### Matching a target static permittivity within crystals of two elements

The task is to find, among 9 crystals of two elements, one with a static permittivity of 6.36 within 0.20. Each candidate is calculated in turn with PBEsol in Quantum ESPRESSO. For each candidate, earlier calculations provide the band gap:

```
candidate,band gap (eV)
CaBr2 (Pnnm),4.500
TiO2 (P3_221),3.422
MgTe (P6_3mc),2.363
BSb (zinc blende),0.664
BaH2 (Pnma),2.548
Rb2Te (antifluorite),1.899
ZnF2 (P3_121),3.763
TlI (rock salt),1.754
CsBr (rock salt),4.345
```

Guide for the choice: in earlier results for crystals of two elements, the static permittivity is mostly lower where the band gap is larger.

1. The first candidate is MgTe, with a static permittivity of 7.97.
2. Above the target: a larger band gap is needed, and BaH2, at 2.548 eV, gives 10.61.
3. The rule of thumb fails for BaH2, whose result moved away from the target. Since band gap does not settle it alone, the search goes on. To bring the value down, CsBr is taken next, since its band gap is larger (4.345 eV). The result is 5.77.
4. Drawing a straight line through the last two results gives a band gap of about 4.126 eV for the target. Next, then, is ZnF2 (3.763 eV), with 6.47.

Here the crystal meets the target of 6.36, and no further candidates need checking.